The aim is to find the biaxial strain in the (001) plane at which GaN (zinc blende) has a mean nearest-neighbour distance of 1.974 Å to within 0.001 Å. Each run is a PBE calculation in the unnamed code. Runs are restricted to -0.75, 0, +0.75 and +1.5 %, with no intermediate settings possible.

A first calculation at 0 % returns 1.970 Å. The value so far is too low. Since stretching a crystal usually moves its atoms apart, the next run uses +1.5 %, which gives 1.979 Å.

The last two runs, joined by a straight line, point to about +0.67 %. At +0.75 %, the nearest setting available, the result is 1.974 Å. With the result this close to 1.974 Å, within the tolerance, no further runs are needed. The search took three runs.